### Adjusting pressure to reach a target volume per atom in ZrHf2TiO8 (Pmm2)

The aim is to find the pressure at which the volume per atom of ZrHf2TiO8 (Pmm2) reaches 10.2 Å³, within 0.1 Å³, using SevenNet-0 calculations in SevenNet 0.13.0. We can run the calculations at 0, 5, 10 and 15 GPa, and at no other settings.

The search begins at 5 GPa, which gives 10.7 Å³. Our value at this stage is too high, and pressure lowers the volume per atom. The next setting is therefore 10 GPa, with a result of 10.4 Å³. Using a straight line through the two latest results gives about 13.3 GPa, and the run at 15 GPa, the nearest setting, gives 10.2 Å³. With this result inside the tolerance, no further runs are needed.